Target minimum direct gap within crystals of four elements

Sought among 11 crystals of four elements: a minimum direct gap of 1.5 eV, within 0.1 eV. Candidates are calculated one at a time with PBE in GPAW. Before these calculations, all structures were relaxed with PBEsol.

Known mean atomic mass of each candidate:

| candidate | mean atomic mass (u) |
|---|---|
| TiAg4Se2S2 (P-42_1m) | 77.93 |
| SrPbNF (R3m) | 81.96 |
| Sr2PtSO6 (C2/m) | 49.84 |
| Mg4TeSe2S (Pmm2) | 51.85 |
| Sc2ZnSnO6 (P-6m2) | 37.00 |
| LaTaSi2O8 (I-4m2) | 42.00 |
| GaInBi2O6 (P-6m2) | 69.85 |
| ZrHfSi2O8 (C222) | 37.82 |
| Ti2SiPb3O9 (P4/mmm) | 59.29 |
| Al2GaInSb4 (Pm) | 90.69 |
| ScInSi2O7 (C2) | 29.81 |

In earlier results for crystals of four elements, mean atomic masses and minimum direct gaps mostly move in opposite directions: a higher mean atomic mass usually means a smaller minimum direct gap. This guides the choice. The first candidate, Al2GaInSb4, gives 0.3 eV. Since the result falls short, the next pick has a lower mean atomic mass: GaInBi2O6 at 69.85 u, yielding 2.0 eV. By a straight line through the last two results, the target lies near a mean atomic mass of 75.98 u. TiAg4Se2S2, at 77.93 u, comes nearest and gives 1.5 eV. Close enough to 1.5 eV, so this is the crystal sought.